Among 9 crystals of space group P4/mmm, we want one whose mean nearest-neighbour distance comes to 2.60 Å, within 0.02 Å. Calculations run one candidate at a time with PW91 in SIESTA.

The following table gives the known mean atomic mass of each candidate.

<table>
<tr><th>candidate</th><th>mean atomic mass (u)</th></tr>
<tr><td>WClO2</td><td>62.8</td></tr>
<tr><td>Sr2ZrHfO6</td><td>54.1</td></tr>
<tr><td>ZrTaC2</td><td>74.0</td></tr>
<tr><td>Mg3ZnO4</td><td>25.3</td></tr>
<tr><td>BaHfAl2O6</td><td>46.6</td></tr>
<tr><td>TaVC2</td><td>64.0</td></tr>
<tr><td>ZnPd</td><td>85.9</td></tr>
<tr><td>Sr2NbRuO6</td><td>46.5</td></tr>
<tr><td>FeCu</td><td>59.7</td></tr>
</table>

For crystals of space group P4/mmm, earlier calculations suggest that the mean atomic mass and the mean nearest-neighbour distance tend to rise together: a higher mean atomic mass mostly means a larger mean nearest-neighbour distance. That guides which candidate to try.

First up is BaHfAl2O6, with a mean nearest-neighbour distance of 2.02 Å. Below the target. ZnPd has a higher mean atomic mass, 85.9 u, and gives 2.67 Å. A linear estimate based on the last two results gives a mean atomic mass of roughly 81.7 u. Among those left, ZrTaC2 is closest at 74.0 u. Its result is 2.29 Å. No candidate left to try has a mean atomic mass between 74.0 u and 85.9 u, which is where the results so far and the search rule place the wanted crystal. The search therefore ends without finding it. For reference, the closest value was 2.67 Å, for ZnPd.